Effect of biaxial strain in the (10-10) plane on the minimum direct gap of C (P6_3/mmc)

Goal: find the biaxial strain in the (10-10) plane at which C (P6_3/mmc) has a minimum direct gap of 6.5 eV, within 0.1 eV. We use G0W0@LDA calculations in ABINIT. Before these calculations, all structures had been relaxed with PBE. The data set covers -4.5, -3, -1.5 and 0 % and no other settings.

The first run, at 0 %, gives 6.8 eV. At the end setting of the first run, the value was too high. So the search can only move one way. −3 % comes next, with a result of 6.1 eV. A linear estimate places the target at about −1.3 %. So the next run is at −1.5 %, which gives 6.5 eV. That is within the tolerance. In total the search took three runs.